## The change in volume per atom of silver-doped crystals that contain oxygen: a screening

Which of 10 silver-doped crystals that contain oxygen has a change in volume per atom of 3.621 %, within 0.200 %? We calculate the change in volume per atom with PBEsol in VASP 6.6.1, one candidate at a time. Earlier calculations give the distance to the site's neighbours of each candidate, as the following table lists.

```
candidate  crystal structure                      defect  mean distance to neighbours (Å)
MgMoO4                  P2/c  Ag-doped, cell of 24 atoms                             2.20
TiSnO3                  P4mm  Ag-doped, cell of 30 atoms                             2.54
CaIn2O4               spinel  Ag-doped, cell of 28 atoms                             2.21
Ba2ZrNbO6             P4/mmm  Ag-doped, cell of 40 atoms                             2.98
Mg3Al2O6                 R3m  Ag-doped, cell of 44 atoms                             2.14
Li2CuO2                 Immm  Ag-doped, cell of 25 atoms                             2.12
Ba6Ni5O15                R32  Ag-doped, cell of 26 atoms                             2.14
ZnCdO2                  P3m1  Ag-doped, cell of 36 atoms                             2.19
ZnSnO3                   R3c  Ag-doped, cell of 40 atoms                             2.18
CoPtO2                  R-3m  Ag-doped, cell of 28 atoms                             2.10
```

Among silver-doped crystals that contain oxygen, a larger distance to the site's neighbours mostly goes with a smaller change in volume per atom, as earlier results show. The search uses this to choose its candidates.

The search starts with Ag-doped Mg3Al2O6, whose change in volume per atom comes out as 1.380 %. The value falls short, so the search moves to a smaller distance to the site's neighbours. Ag-doped CoPtO2, at 2.10 Å, returns 3.704 %. This crystal is therefore the one the search looks for.